Using VASP with PBE, we search for the biaxial strain in the (001) plane at which the in-plane stress of NbW2 (I4/mmm) equals -7.9 GPa within 0.8 GPa. The set of available settings is limited to -1.6, -0.8, +0.8 and +1.6 %.

We start at +1.6 %, which gives 7.0 GPa. At this stage the value is too high. We know that more stretching needs more tensile stress, so we move to +0.8 % and obtain 3.5 GPa. A straight line through the last two runs reaches the target at about -1.81 %. The nearest available setting is -1.6 %, which gives -8.0 GPa. This is within the tolerance, so the search stops here.